Dependence of the volume per atom of GeTe (R3m) on pressure

The question addressed was at what pressure the volume per atom of GeTe (R3m) would be 27.652 Å³, with a tolerance of 0.100 Å³. It was answered by a series of r2SCAN calculations in GPAW 26.7.0. Runs were possible only at the following settings: 0, 1, 2, 3 and 4 GPa.

At 2 GPa, the initial calculation yielded 26.190 Å³. The current value was too low, and because pressure lowers the volume per atom, the search turned to the side this implied. At 1 GPa the result was 26.832 Å³. The last two results, joined by a straight line, pointed to roughly -0.3 GPa. Since 0 GPa was the nearest available setting, the run was made there, giving 27.640 Å³. This met the target of 27.652 Å³ within the tolerance, and no further runs were made.

The runs described above are listed below in the order in which they were made.

```
pressure (GPa)  volume per atom (Å³)
2                             26.190
1                             26.832
0                             27.640
```